# Finding the strain along [1-100] under uniaxial stress that sets the density of MoSe2 (P6_3/mmc)

At which strain along [1-100] under uniaxial stress does the density of MoSe2 (P6_3/mmc) reach 6.91 g/cm³, within 0.01 g/cm³? We answer this with SevenNet-l3i5+D3(BJ) calculations in SevenNet. The search is limited to 0, +1, +2 and +3 %. Runs at other settings are not possible.

We start at 0 %. The result is 7.00 g/cm³. The value so far is too high. Since stretching a crystal usually lowers its density, the next setting is +2 %. It gives 6.94 g/cm³. From the last two runs, a straight line hits the target at roughly +3.0 %. At +3 %, the closest setting, the result is 6.91 g/cm³. So +3 % is the answer, with 6.91 g/cm³. That took three runs.